In this example we want to find the biaxial strain in the (0001) plane at which the band gap of TlPt2S3 (P-3m1) comes to 0.94 eV, within 0.01 eV. We answer this with calculations using PBE in Quantum ESPRESSO 7.5. Only -1.5, -0.75, 0, +0.75 and +1.5 % are available as settings for the runs, and any answer must be chosen from among them.

We begin with a first run at 0 %, which gives 1.02 eV.
That lies above the target, and one run alone cannot tell us the direction. A second run at +1.5 % gives 0.94 eV.
The result lies within the tolerance, which means the search is finished. Reaching 0.94 eV took two runs.